# Finding the strain along [0001] under uniaxial stress that gives FeBO3 (R-3c) a target transverse strain

At what strain along [0001] under uniaxial stress does the transverse strain of FeBO3 (R-3c) come to 0.223 %, within 0.040 %? To find out, we ran PBEsol calculations in VASP at several settings. The settings open to us are -2, -1, +1 and +2 %, and no runs are possible in between.

At +1 %, the first calculation yields −0.202 %.

Our current value is too low. Physics points the way here: a crystal that is stretched in one direction usually shrinks across it. Following that, we moved to −2 % and obtained 0.418 %.

A straight line through the last two runs reaches the target at about −1.1 %. The nearest available setting is −1 %, and it gives 0.207 %.

With that, the result sits within the tolerance of the target, and the search closes after three runs.